The task is to find which of 10 crystals of space group R-3m that contain oxygen has a density of states near the Fermi level of 0.66 states/eV per atom, within 0.02 states/eV per atom. The density of states near the Fermi level is calculated for one candidate at a time, with PBEsol in FLEUR MaX-R8.1. The calculations use crystal structures that had already been relaxed with another method, r2SCAN.

Each candidate's mean atomic mass is known already. These values are listed below.

```
candidate  mean atomic mass (u)
NiAuO2                       72
CoPtO2                       72
TaGaO2                       71
ZnPdO2                       51
AlInAu2O4                    75
Sc2AsO                       45
LiNiO2                       24
CuPdO2                       50
VGaO2                        38
AgAuO2                       84
```

For crystals of space group R-3m that contain oxygen, earlier results indicate that the mean atomic mass and the density of states near the Fermi level mostly move in opposite directions, with a higher mean atomic mass going with a lower density of states near the Fermi level. We let this guide the search. The first candidate is CuPdO2, whose density of states near the Fermi level comes out at 0.80 states/eV per atom. The result is too high, so we pick TaGaO2, which has a higher mean atomic mass of 71 u. Its calculation gives 0.34 states/eV per atom. A linear estimate based on the last two results gives a mean atomic mass of about 56 u, and ZnPdO2, with 51 u, is closest among the remaining candidates. Its result is 0.68 states/eV per atom. The search is thus finished after three runs, since this crystal is the one we set out to find.